From a set of 10 films with (10-10) faces that contain palladium, a crystal with a surface energy of 1.89 J/m², within 0.04 J/m², is to be found. For this, PBE calculations in VASP are carried out on one candidate after another. For each candidate, the mean nearest-neighbour distance has already been calculated. The values are as follows.

```
candidate       crystal structure    film  mean nearest-neighbour distance (Å)
CoPd(10-10)                  R-3m   3.9 Å                                 2.50
TiPdGe(10-10)               P-62m  15.4 Å                                 2.57
Co2Pd(10-10)            CdI2 type   6.8 Å                                 2.43
PdSb(10-10)             NiAs type  14.3 Å                                 2.74
PdBi(10-10)             NiAs type  11.2 Å                                 2.83
NiPd(10-10)                  R-3m   3.9 Å                                 2.49
FePd(10-10)                  R-3m   5.5 Å                                 2.53
AuPdSn2(10-10)              P-3m1   3.7 Å                                 2.71
Pd(10-10)                     hcp  19.2 Å                                 2.74
Ni2Pd(10-10)            CdI2 type  11.4 Å                                 2.46
```

Earlier results show a trend for films with (10-10) faces that contain palladium: those with a larger mean nearest-neighbour distance mostly have a lower surface energy. Candidates are chosen with this in mind.

The first crystal taken up is Pd(10-10), and its surface energy is found to be 1.34 J/m². This is below the target, so a crystal with a smaller mean nearest-neighbour distance is taken next. The choice is FePd(10-10), whose mean nearest-neighbour distance is 2.53 Å, and it gives 1.62 J/m². As the value is too low, a candidate with a smaller mean nearest-neighbour distance is selected, namely Ni2Pd(10-10), with 2.46 Å. Its result is 1.70 J/m². Since the value falls short of the target, the next candidate should have a smaller mean nearest-neighbour distance. The calculation for Co2Pd(10-10), whose mean nearest-neighbour distance is 2.43 Å, gives 1.88 J/m². This crystal is therefore the one sought, and the search ends here.